The question considered here is the biaxial strain in the (11-20) plane at which SiC (P3m1) attains a volume per atom of 10.61 Å³, with a tolerance of 0.02 Å³. Calculations with PBEsol, carried out in VASP, are used to answer it. Calculations are available only at 0, +0.75, +1.5 and +2.25 %.

At 0 %, the starting point, the calculation gives 10.35 Å³. Stretching a crystal usually gives it more volume, as is known. As the value so far is too low, the search continues with +1.5 %, which produces 10.61 Å³. The run at +1.5 %, giving 10.61 Å³, satisfies the target. The search is complete after two runs.